This section asks which biaxial strain in the (001) plane gives Ti3NbO8 (C2/m) a density of 4.65 g/cm³, within 0.01 g/cm³. Each run is a PET-MAD-S 1.6 calculation in UPET 0.3.1. The choice is restricted to the settings -2.4, -1.2, 0, +1.2 and +2.4 %, since runs are possible at these values only.

The first run, at 0 %, gives 4.68 g/cm³. So far the value is too high. Since stretching a crystal usually lowers its density, the next run moves to the side that this points to, with +1.2 %, and gives 4.65 g/cm³. The result falls within the tolerance, which completes the search in two runs.